The question is which of 11 crystals of space group P6_3 has a band gap of 4.6 eV, within 0.1 eV. The band gap is calculated for one candidate at a time with PBEsol in VASP 6.6.1.

Below are the candidates together with their mean atomic mass, which is known already.

| candidate | mean atomic mass (u) |
|---|---|
| KGaSiO4 | 29 |
| SbCl3 | 57 |
| GaI3O9 | 46 |
| La3AgGeS7 | 68 |
| InIO3 | 58 |
| InI3O9 | 49 |
| AlI3O9 | 42 |
| RbAlSiO4 | 29 |
| LiS3I | 46 |
| Y3GaCdS7 | 56 |
| YH3O3 | 20 |

In earlier results for crystals of space group P6_3, those with a higher mean atomic mass have mostly had a smaller band gap, and this guides the choice here. For the first candidate, La3AgGeS7, the calculated band gap is 1.8 eV. Being too low, this calls for a candidate with a mean atomic mass that is lower. AlI3O9, at 42 u, gives 3.1 eV. The result is too low, so a crystal whose mean atomic mass is lower comes next. That is RbAlSiO4 (29 u), which gives 4.6 eV. This is the crystal we were looking for, so the search stops here.